Our question is which of 10 crystals that contain nitrogen has a band gap of 1.45 eV, allowing a tolerance of 0.10 eV. We calculate the band gap with PBE0@PBE in GPAW, one candidate after another. Before these calculations, the crystal structures had already been relaxed with a different method, PBEsol.

The table below gives the mean atomic mass of each candidate, a value we already know before the search begins.

```
candidate	mean atomic mass (u)
Ca6AsPN2 (P4/mmm)	37
Al2GaN3 (I4/mmm)	28
ZnSnN2 (Pna2_1)	53
LaAlInN3 (P3m1)	54
LiNO2 (Imm2)	13
AlIn3N4 (Pmm2)	53
Ga3As2N (Cc)	62
GeSn5N8 (R-3m)	56
AlN (P6_3/mmc)	20
ZrSi2N4 (Cc)	29
```

We can let earlier results guide the search. Among crystals that contain nitrogen, those with a higher mean atomic mass have mostly shown a smaller band gap.

1. A first calculation for AlIn3N4 gives 1.87 eV.
2. To bring the value down toward the target, we pick a crystal with a higher mean atomic mass, namely GeSn5N8 with 56 u. It yields 2.02 eV.
3. The rule of thumb did not work for GeSn5N8, whose result lies further from the target. The mean atomic mass is evidently not the whole story, and we keep searching. Since the result is too high, the next candidate should have a higher mean atomic mass. Ga3As2N, at 62 u, gives 1.51 eV.

Since this result falls within the tolerance, we have found the crystal that matches 1.45 eV, after three runs.